Finding a crystal with a chosen volume per atom among crystals that contain gallium

We want to find, among 12 crystals that contain gallium, a crystal with a volume per atom of 12.032 Å³, allowing 0.700 Å³ either way. The volume per atom is calculated one candidate after another with PET-MAD-S 1.6 in UPET. Before any calculation, the mean atomic mass of all candidates is known. It is listed below.

| candidate | mean atomic mass (u) |
|---|---|
| AlGaBAs3 (P3m1) | 55 |
| Ga3AlN4 (Pm) | 37 |
| Y2GaBSb4 (Pm) | 93 |
| GaHgTe2 (I4/mcm) | 131 |
| ScAl2GaN4 (R-3m) | 28 |
| SrGa2In2 (Imm2) | 91 |
| Al4Ga2Sb5As (Cm) | 78 |
| GaSb (P6/mmm) | 96 |
| HfGaAs2F (P-6m2) | 83 |
| Y3ScGa4In4N12 (P3m1) | 51 |
| GaInAsP (R3m) | 73 |
| YGa3 (P6_3/mmc) | 75 |

To guide the choice, we use what earlier results for crystals that contain gallium show, namely that a higher mean atomic mass usually comes with a larger volume per atom.

The search opens with YGa3, whose volume per atom is 19.323 Å³.

The value lies above the target, so the next candidate should have a lower mean atomic mass. We take Y3ScGa4In4N12, with 51 u, and obtain 11.860 Å³.

The result meets the condition, so this is the crystal sought, found after two runs.